### Search over share of Sc replaced by Ti for a chosen mean nearest-neighbour distance of ScRu (CsCl type)

The question here is which share of Sc replaced by Ti brings the mean nearest-neighbour distance of ScRu (CsCl type) to 2.662 Å, within 0.005 Å. I ran PET-OMAD-S in UPET to find it. The available runs cover 0, 25, 50, 75 and 100 % and nothing in between.

At 50 % the result is 2.683 Å. The value is too high. With a single run I cannot tell the direction, so I make a second run at 0 %, which gives 2.740 Å. The linear estimate from the last two points is 68 %. I take 75 % as the nearest available setting. It gives 2.659 Å. That is close enough, so no further runs were needed.